Which of 13 films that contain silicon has an ionisation energy of 8.39 eV, within 0.10 eV? We calculate the ionisation energy with r2SCAN in the unnamed plane-wave code, one candidate at a time. The structures used here come from an earlier relaxation with PBEsol. From earlier calculations, the band gap of each candidate is known:

| candidate | crystal structure | film | band gap (eV) |
|---|---|---|---|
| Si3GeSnC3(11-20) | R3m | 6.7 Å | 0.4 |
| Hf2TiSi3C6(11-20) | – | 10 Å, Ti at the surface | 0.8 |
| Hf2VSi3C6(11-20) | – | 10 Å, V at the surface | 0.6 |
| Si2GeC(11-20) | R3m | 3.4 Å | 0.8 |
| SiGeSn2(11-20) | R3m | 8.5 Å, H-capped | 1.0 |
| TaSi3C4(11-20) | P3m1 | 6.3 Å | 0.7 |
| HfSiO4(100) | Pmn2_1 | 6.0 Å | 4.6 |
| Si2Ge4Sn3C(100) | Imm2 | 4.0 Å | 0.5 |
| SiGe(001) | C2/c | 11.1 Å, H-capped | 1.4 |
| SiO2(010) | Pna2_1 | 10.6 Å | 4.4 |
| Si2Ge3Sn(11-20) | P3m1 | 4.0 Å, H-capped | 2.3 |
| Si4GeC(11-20) | P3m1 | 3.6 Å | 0.7 |
| SiGe2C(11-20) | P3m1 | 8.8 Å | 0.1 |

In films that contain silicon, band gap and ionisation energy mostly rise together: a larger band gap goes with a higher ionisation energy. Earlier results show this, and we use it here. The search begins with Si2GeC(11-20), which gives 5.02 eV. Below the target. Next candidate: SiO2(010), with a larger band gap of 4.4 eV. Result: 8.35 eV. So the search ends with this crystal, close enough to 8.39 eV.